**Identification of a crystal with a given minimum direct gap among crystals that contain silicon**

Among 8 crystals that contain silicon, one is sought whose minimum direct gap equals 3.463 eV to within 0.100 eV. Candidates are calculated in turn with DD-RSH-CAM, using VASP. Structural relaxation preceded these calculations and was carried out with PBEsol.

The candidates, together with their known mean atomic mass, are as follows:

| candidate | structure | mean atomic mass (u) |
|---|---|---|
| Si5GeN8 | I-4 | 23 |
| Li2ZnSiS4 | I-4 | 29 |
| HfSi5N8 | I-4 | 31 |
| SiO2 | P4_12_12 | 20 |
| Si5SnN8 | I-4 | 27 |
| ZrSi5N8 | I-4 | 25 |
| ZnCu2SiS4 | I-4 | 44 |
| ZnAu2SiS4 | I-4 | 77 |

Earlier results for crystals that contain silicon show that those with a higher mean atomic mass mostly have a smaller minimum direct gap. This guides the choice of candidates.

For ZnAu2SiS4, the first candidate, the calculation yields 1.889 eV. As the result falls short of the target, the next candidate should have a lower mean atomic mass. ZnCu2SiS4, with 44 u, gives 3.479 eV. This value agrees with the target of 3.463 eV within the tolerance, so this crystal is the one sought.